For Zn6SeS5 (P-4m2), we searched for the share of S replaced by Te at which the bulk modulus equals 59 GPa to within 2 GPa, using Stillinger-Weber as implemented in LAMMPS. Runs could be performed only at 40, 60, 80 and 100 %.

The first run, at 60 %, gives 84 GPa. The result is too high, but with only one point the direction of change is unknown. A second run at 40 % gives 88 GPa. The last step took the value further from the target. Going the other way, to 80 %, gives 71 GPa. Moving in the same direction, but further, to 100 %, gives 58 GPa. With this, the target of 59 GPa is met within the tolerance, and the search is finished after four runs.

Each run mentioned in the text appears in the table below, arranged in the order of calculation.

```
share replaced (%)  bulk modulus (GPa)
60                                  84
40                                  88
80                                  71
100                                 58
```